# Searching crystals that contain gold for a wanted maximum zone-centre phonon frequency without LO shift

Here we search 9 crystals that contain gold for one whose maximum zone-centre phonon frequency without LO shift comes to 1457.0 cm⁻¹ within 20.0 cm⁻¹. Calculations with PET-OMat-S in UPET 0.3.1 are run for one candidate at a time.

We begin with what earlier calculations tell us: the volume per atom of every candidate, shown in the table below.

```
candidate,structure,volume per atom (Å³)
SmAuO3,cubic perovskite,14.066
InAu4Bi,R3,21.314
CoAgAu2,C2/m,16.434
Ca2AgAuSb4,P-4m2,25.456
LuAu2B2C,I4/mmm,13.704
In2CuAu,P-3m1,21.299
Ag3AuCl4,I4/mmm,22.232
Al2AgAu,Cmmm,17.415
KBaAl2Au2,Cm,26.861
```

Earlier results for crystals that contain gold show that those with a larger volume per atom mostly have a lower maximum zone-centre phonon frequency without LO shift. We used this to guide our choice of candidates. The first candidate is InAu4Bi, and its maximum zone-centre phonon frequency without LO shift comes out as 164.4 cm⁻¹. That lies below the target, so we move to LuAu2B2C, which has a smaller volume per atom of 13.704 Å³. The calculation gives 1460.0 cm⁻¹. This crystal is therefore the one we set out to find, with 1457.0 cm⁻¹ as the target, and no further candidates needed checking.